## Finding the strain along [0001] under uniaxial stress that gives MgGeN2 (P3m1) a wanted uniaxial stress

Using PW91 in SIESTA, the uniaxial stress of MgGeN2 (P3m1) is calculated at several values of the strain along [0001] under uniaxial stress until it comes to −2.15 GPa, within 0.40 GPa. Only the following settings can be run: -1.6, -0.8, +0.8 and +1.6 %.

The first run, at +0.8 %, gives 1.92 GPa. The value so far is too high. Since more stretching needs more tensile stress, the next setting should lie on the side that corrects this, so the next run uses −1.6 %. It gives −3.79 GPa. Drawing a straight line through the last two points puts the target near −0.91 %. We run at −0.8 %, the closest setting, and get −1.94 GPa. The result falls within the tolerance. No further runs are needed.